Among 16 crystals of space group R32 that contain oxygen, the task is to find a crystal whose band gap is 4.49 eV to within 0.20 eV. The band gap is calculated with PBE, in FLEUR, candidate by candidate. Each structure had first been relaxed with PBEsol. The mean atomic mass of each candidate is already known and is listed below.

```json
[
  {"candidate": "AlInO3", "mean atomic mass (u)": 38},
  {"candidate": "Ta2CuAgO6", "mean atomic mass (u)": 63},
  {"candidate": "CdSnO3", "mean atomic mass (u)": 56},
  {"candidate": "ScAlO3", "mean atomic mass (u)": 24},
  {"candidate": "AlGaO3", "mean atomic mass (u)": 29},
  {"candidate": "LaScAl2O6", "mean atomic mass (u)": 33},
  {"candidate": "ZnSnO3", "mean atomic mass (u)": 46},
  {"candidate": "VAlO3", "mean atomic mass (u)": 25},
  {"candidate": "LiTa2CuO6", "mean atomic mass (u)": 53},
  {"candidate": "YSc2InO6", "mean atomic mass (u)": 39},
  {"candidate": "LiTa2AgO6", "mean atomic mass (u)": 57},
  {"candidate": "YAlO3", "mean atomic mass (u)": 33},
  {"candidate": "SrZrAl2O6", "mean atomic mass (u)": 33},
  {"candidate": "LaLuAl2O6", "mean atomic mass (u)": 46},
  {"candidate": "Lu2YScO6", "mean atomic mass (u)": 58},
  {"candidate": "MgSiO3", "mean atomic mass (u)": 20}
]
```

Earlier results for crystals of space group R32 that contain oxygen show that those with a higher mean atomic mass mostly have a smaller band gap, which guides the choice.

First comes AlInO3. Its band gap is 2.57 eV. Below target. Next is MgSiO3, whose mean atomic mass is lower, at 20 u. It returns 5.12 eV. A straight line through the last two results puts the target at a mean atomic mass of about 24 u. Of those left, ScAlO3 comes nearest (24 u) and gives 4.43 eV. The search ends with this crystal, which meets the target after three runs.